TaNbAl6 (C2/m): the strain along [001] under uniaxial stress needed for a target volume per atom

Target: a volume per atom of 15.79 Å³, within 0.01 Å³, for TaNbAl6 (C2/m). Setting varied: strain along [001] under uniaxial stress. Method: PBEsol in VASP. Calculations are available only at 0, +0.8, +1.6 and +2.4 %.

Starting at 0 %, the value is 15.62 Å³. So far the result is too low. Because stretching a crystal usually gives it more volume, the search moves to +0.8 %. The result there is 15.71 Å³.

The linear estimate from the last two runs is about +1.51 %. The closest setting available is +1.6 %, which gives 15.79 Å³. This matches the target within the tolerance. The search ends here, after three runs.

For reference, the full set of runs follows in chronological order.

```
strain (%)	volume per atom (Å³)
0	15.62
0.8	15.71
1.6	15.79
```